# Matching a target bulk modulus among crystals that contain potassium

The aim was to find which of 12 crystals that contain potassium had a bulk modulus of 33.42 GPa, within 5.00 GPa. The bulk modulus was calculated with SevenNet-0 in SevenNet, one candidate at a time. Before the search, the formation energy of each candidate was known from earlier calculations. The values were these.

```
candidate	formation energy (eV/atom)
K2Na3Ag3Se4 (Cm)	-0.77
CsKPbH6O6 (R3)	-1.20
KLi4TaO5 (P-1)	-2.31
Cs3KP2O6F2 (Pmn2_1)	-2.43
KIn2AgSe2 (P-3m1)	-0.57
KMg2Zn2AsO3 (Amm2)	-1.37
KVS2 (R3m)	-1.01
KTiSn2O6 (Amm2)	-1.91
K2TaNbO6 (Fm-3m)	-2.58
KLiTa2O6 (Cmmm)	-2.65
K2CaH4 (I4/mmm)	-0.35
KCdF3 (cubic perovskite)	-2.42
```

Earlier results for crystals that contain potassium had shown that those with a higher formation energy mostly had a lower bulk modulus. This guided the choice of candidates.

Calculation began with K2TaNbO6, whose bulk modulus came out at 175.31 GPa. The result exceeded the target, and K2CaH4, whose formation energy was −0.35 eV/atom, was chosen for its higher formation energy. It gave 20.26 GPa. The linear estimate from the last two results pointed to a formation energy of about −0.54 eV/atom, and KIn2AgSe2, whose formation energy was −0.57 eV/atom, came closest of the remaining crystals. It gave 35.73 GPa. This crystal met the tolerance, and the search stopped after three runs.